### Searching among crystals that contain copper for a given Grüneisen parameter

This section searches 9 crystals that contain copper for a Grüneisen parameter of 1.147, with a tolerance of 0.060. The Grüneisen parameter is calculated for each candidate in turn, with PBEsol in VASP 6.6.1.

Earlier calculations provide the bulk modulus for all candidates, shown in the table.

```
candidate   structure  bulk modulus (GPa)
TiTaCu2          Pmmm              165.75
CuAu3      Cu3Au type              172.98
Cu3AgI4         P-43m               45.10
NiCu2Ag        P4/mmm              163.96
AlCuTe2         I-42d               57.68
Al3Cu      Cu3Au type              100.07
LiCu2P2        I4/mmm              102.59
TlCuSe2         I-42d               56.36
TaCu2Ir        P4/mmm              225.99
```

Among crystals that contain copper, a higher bulk modulus has mostly gone with a larger Grüneisen parameter in earlier results, and the search uses this as a guide.

Starting with CuAu3, the Grüneisen parameter comes out at 2.944.

Too high, so Cu3AgI4 is tried next, with a lower bulk modulus of 45.10 GPa. Its result is 1.170.

That matches the target of 1.147, and the search stops with this crystal.